Task: find the pressure at which Nb2C (CdI2 type) has a lattice parameter c of 4.9625 Å (tolerance 0.0040 Å). Method: PBE, in VASP. Runs can be made only at 0, 3, 6 and 12 GPa.

At 6 GPa, the first run gives 4.9424 Å.

Result so far: too low. Known relation: pressure usually shortens the lattice parameters. Next setting accordingly: 0 GPa. Value: 4.9857 Å.

Estimate (straight line, last two runs): 3.2 GPa. Available setting closest to it: 3 GPa, with 4.9633 Å.

The target is 4.9625 Å, and this result is within the tolerance. Total: three runs.

The following table gives every run above, in chronological order.

| pressure (GPa) | c (Å) |
|---|---|
| 6 | 4.9424 |
| 0 | 4.9857 |
| 3 | 4.9633 |